# Searching crystals of four elements for a target effective hole mass

We look for a crystal with an effective hole mass of 1.465 mₑ, give or take 0.080 mₑ, among 13 crystals of four elements. The effective hole mass is computed for one candidate after another, with r2SCAN+rVV10 in VASP.

Below is the band gap of each candidate, as found in earlier calculations.

```
candidate     structure  band gap (eV)
Sn3Bi6Te11Se         Cm          0.700
WMo3Te5Se3           Pm          0.931
CaLi2GeO4         I-42m          4.863
MgSnP2S6             C2          1.820
AsPTe2Se            R3m          0.521
AlB2AsN2             Cm          1.583
H2C4SN           P2_1/c          3.033
YScAlN3            P3m1          0.695
Li2MgSnS4            Pc          3.040
HfTa2GeO8          Pmm2          1.042
KMgBO3         P6_3/mmc          4.991
WMo3Se2S6          Imm2          0.815
SnPbSeS            Amm2          0.804
```

Earlier results for crystals of four elements show that those with a larger band gap mostly have a larger effective hole mass, which helps choose where to look next.

Our first calculation is for H2C4SN and gives 2.330 mₑ.

Being too high, this points towards a smaller band gap. The candidate HfTa2GeO8, with a band gap of 1.042 eV, gives 1.838 mₑ.

The value lies above the target, and AsPTe2Se, whose band gap of 0.521 eV is smaller, is tried next. The result is 0.242 mₑ.

Following a straight line through the two latest results, we aim for a band gap of about 0.920 eV. That points to WMo3Te5Se3 (0.931 eV), which gives 1.443 mₑ.

That fits the target of 1.465 mₑ, so this crystal is the answer.